Which of these 11 crystals of space group Cm that contain phosphorus has a minimum optical phonon frequency of 49.34 cm⁻¹, give or take 2.00 cm⁻¹? We work through them one by one with PBEsol runs in VASP 6.6.1.

The mean atomic mass of each candidate is already known:

| candidate | mean atomic mass (u) |
|---|---|
| In4As2PN | 81.8 |
| Al5InP6 | 36.3 |
| Ga4InSb4P | 91.2 |
| AlIn4As2P3 | 72.9 |
| Al2In3As3P2 | 68.5 |
| Al3Ga2As2P3 | 46.3 |
| Al2InSbP2 | 58.7 |
| Al2InAsP2 | 50.9 |
| Al2InBiP2 | 73.3 |
| Al2Ga3AsP4 | 46.2 |
| GaSb3P4 | 69.9 |

Among crystals of space group Cm that contain phosphorus, a higher mean atomic mass mostly goes with a lower minimum optical phonon frequency in earlier results. We use that to guide the choice.

First candidate: Al5InP6, with a minimum optical phonon frequency of 80.72 cm⁻¹. The last result is above the target, so the search moves to a higher mean atomic mass. Al2In3As3P2, with 68.5 u, gives 52.80 cm⁻¹. Linear estimate: a mean atomic mass of about 72.5 u. The nearest remaining candidate is AlIn4As2P3 at 72.9 u, which gives 49.73 cm⁻¹. That matches 49.34 cm⁻¹ within the tolerance, so this is our crystal.